We want to find, among 13 crystals that contain zinc, a crystal with a volume per atom of 27.229 Å³, allowing 0.200 Å³ either way. The volume per atom is calculated one candidate after another with Stillinger-Weber in LAMMPS 22 Jul 2025.

The table below gives the mean atomic mass of each candidate, which is known in advance.

```
candidate            mean atomic mass (u)
ZnHgTeS (P-4m2)                     106.4
ZnS (R3m)                            48.7
ZnCd5S6 (Cm)                         68.3
Zn8TeSe2S5 (Pm)                      60.6
Zn7HgTe7Se (Pm)                     101.9
Zn5Se2S3 (C2)                        58.1
Zn2HgS3 (I-4m2)                      71.3
Zn2Hg2Te2SeS (Pmm2)                 112.3
Zn5CdSe3S3 (P3m1)                    64.4
Zn2CdSe3 (Cm)                        80.0
Zn4CdTe2Se3 (R3m)                    86.6
ZnHg2SeS2 (P1)                      101.6
Zn2Cd5Se6S (R3m)                     85.6
```

The search is guided by a trend seen in earlier results for crystals that contain zinc. In these, the ones with a higher mean atomic mass mostly have a larger volume per atom as well.

1. The first candidate is Zn4CdTe2Se3, and its volume per atom comes out as 25.834 Å³.
2. The value lies below the target, so the next candidate should have a higher mean atomic mass. We take ZnHg2SeS2, with 101.6 u, and obtain 24.276 Å³.
3. This time the rule of thumb fails: ZnHg2SeS2 lies further from the target than before, so the mean atomic mass cannot be all that counts. The search continues. We are below the target and therefore move to a higher mean atomic mass. For Zn2Hg2Te2SeS, at 112.3 u, we find 27.180 Å³.

This is the crystal we were looking for, and it took three runs to find it.